### Finding the strain along [0001] under uniaxial stress that gives Nb2WCN2 (P3m1) a chosen density

We want to find the strain along [0001] under uniaxial stress at which Nb2WCN2 (P3m1) has a density of 10.270 g/cm³, with a tolerance of 0.008 g/cm³. To do this, we run SevenNet-0 calculations in SevenNet 0.13.0 at several settings. The available settings are -1.6, -0.8, 0, +0.8 and +1.6 %. Any answer therefore has to be one of these values.

Our first calculation is at 0 %. The result is 10.194 g/cm³. The result so far is too low. Since stretching a crystal usually lowers its density, the next setting should lie on the side that corrects this, so we ran -0.8 %, which gave 10.233 g/cm³. A straight line through the last two runs reaches the target at about -1.56 %. The nearest available setting is -1.6 %, which gives 10.273 g/cm³. That is close enough to the target of 10.270 g/cm³, and no further runs were needed. In total the search took three runs.